Among 12 crystals that contain oxygen, find one with a density of 8.595 g/cm³ (tolerance 0.200 g/cm³). Calculations: r2SCAN in the unnamed plane-wave code, one candidate per run. Known mean atomic mass of each candidate:

\begin{tabular}{lrr}
\hline
candidate & structure & mean atomic mass (u) \\
\hline
Sr2NbPbO6 & P4/mmm & 57 \\
Mg2CdWO6 & Imm2 & 44 \\
ZrTiO4 & P-4m2 & 34 \\
BaO2 & fluorite & 56 \\
Gd2O3 & R-3c & 72 \\
MgCd2WO6 & I4/m & 53 \\
ScInO3 & P6\_3/mmc & 42 \\
ScPb2BiO6 & Amm2 & 76 \\
Hf2CO & P-3m1 & 96 \\
SrCaTiSnO6 & Pmm2 & 39 \\
Na2V2S3O3 & R3m & 29 \\
HfTiZn2O6 & R3 & 45 \\
\hline
\end{tabular}

Among crystals that contain oxygen, those with a higher mean atomic mass have mostly had a higher density in earlier results. That guides which candidate to try.

The first candidate is BaO2, with a density of 4.780 g/cm³.

Fell short. Next, ScPb2BiO6, whose mean atomic mass is higher at 76 u, gives 8.696 g/cm³.

So this one matches 8.595 g/cm³, and the search ends here.